**Screening of films with (10-10) faces for maximum atomic spin moment**

Which of 8 films with (10-10) faces has a maximum atomic spin moment of 1.74 μB, to within 0.10 μB? To answer this, the maximum atomic spin moment is calculated for individual candidates in turn, using PBEsol in SIESTA. The geometries were taken from an earlier relaxation with PBE. Earlier calculations provide the density of states near the Fermi level for each candidate. These values are given in the following table.

| candidate | crystal structure | film | DOS within 0.2 eV of the Fermi level (states/eV per atom) |
|---|---|---|---|
| Zr2VN3(10-10) | – | 8 Å, V at the surface | 0.612 |
| MnCdTe2(10-10) | P-3m1 | 14.7 Å | 0.272 |
| CrSb(10-10) | NiAs type | 3.5 Å | 1.094 |
| Co2Rh(10-10) | CdI2 type | 11.3 Å | 1.316 |
| CoRh(10-10) | R-3m | 3.8 Å | 1.638 |
| NbMnAs2(10-10) | P-3m1 | 6.2 Å | 0.558 |
| Co2Pd(10-10) | P6_3/mmc | 14.5 Å | 1.307 |
| NiAu(10-10) | R-3m | 6.5 Å | 1.600 |

The selection relies on a trend seen in earlier results for films with (10-10) faces: those with a higher density of states near the Fermi level mostly have a smaller maximum atomic spin moment.

1. The initial candidate is NbMnAs2(10-10), which gives 3.54 μB.
2. Since the result exceeds the target, the next candidate should have a higher density of states near the Fermi level. This is Co2Pd(10-10) (1.307 states/eV per atom), which gives 2.04 μB.
3. The linear estimate based on the last two results corresponds to a density of states near the Fermi level of approximately 1.457 states/eV per atom. The next candidate is therefore Co2Rh(10-10), with 1.316 states/eV per atom, which gives 1.98 μB.
4. The result lies above the target, so NiAu(10-10) is taken next because of its higher density of states near the Fermi level of 1.600 states/eV per atom. It gives 0.72 μB.

After four runs, no untried candidate lies within the expected range of density of states near the Fermi level, which runs from 1.316 states/eV per atom to 1.600 states/eV per atom. The nearest value recorded was 1.98 μB, for Co2Rh(10-10). The search therefore ends here without a result.